The minimum direct gap of MgSnO3 (R-3) as a function of biaxial strain in the (0001) plane

The aim here is to find the biaxial strain in the (0001) plane that gives MgSnO3 (R-3) a minimum direct gap of 3.05 eV, within 0.01 eV. I ran the calculations with PBEsol in VASP 6.6.1. The available settings are -1.5, -1, -0.5 and 0 %. No runs are possible between or beyond these values.

The first run, at −1 %, gave 3.01 eV. The result lies below the target, but one run says nothing about the direction, so I added a run at −1.5 %. That gave 3.05 eV. Since this lies within the tolerance, no further runs were needed. The search took two runs in total.